Calculations with PET-OMAD-S in UPET were used to find at which share of Sb replaced by P the volume per atom of Al5Sb4As (Cm) came to 25.0 Å³, within 0.3 Å³. The available settings were limited to 0, 37.5, 62.5, 75 and 100 %, and no runs were made at other values.

A first calculation at 0 % yielded 27.8 Å³.

The value from the first run was too high, and that run had already used a setting at the limit of the range. This left settings on one side only. The run with 62.5 % gave 23.3 Å³.

From the last two runs, a linear estimate placed the target at roughly 39 %. The nearest setting available was 37.5 %, which gave 24.9 Å³.

This was within the tolerance, and the search ended.

A record of all runs, kept in the order in which they were made, follows.

| share replaced (%) | volume per atom (Å³) |
|---|---|
| 0 | 27.8 |
| 62.5 | 23.3 |
| 37.5 | 24.9 |